### Which of the crystals of two elements meets the Drude plasma energy requirement

This memo describes a search among 12 crystals of two elements for a crystal whose Drude plasma energy is 1.57 eV, within 0.20 eV. Each candidate is calculated in turn with PBE in VASP.

For each candidate, the Fermi velocity has been calculated before. These values are collected in the table below.

\begin{tabular}{lr}
\hline
candidate & mean Fermi velocity (×10⁵ m/s) \\
\hline
NiPd (NiAs type) & 2.173 \\
TiCd (P4/nmm) & 3.560 \\
TiW (Imma) & 3.388 \\
Nb3W (Fm-3m) & 5.712 \\
CoAg (P4/nmm) & 3.653 \\
In3Ag (P4/mmm) & 9.742 \\
YTl3 (Cu3Au type) & 6.602 \\
PtW3 (Cu3Au type) & 6.055 \\
Ni3Ge (Cu3Au type) & 1.579 \\
Al3Cu (Cmmm) & 10.491 \\
Al2Ni (Immm) & 7.723 \\
Co3Pd (P-6m2) & 2.877 \\
\hline
\end{tabular}

Earlier results for crystals of two elements show that those with a higher Fermi velocity mostly have a higher Drude plasma energy. This guides the choice of candidates.

A first calculation for TiCd gives a Drude plasma energy of 4.16 eV.

Since the value is too high, the next choice is Ni3Ge, with a lower Fermi velocity of 1.579 ×10⁵ m/s. The result is 1.70 eV.

This crystal meets the requirement, and the search ends here.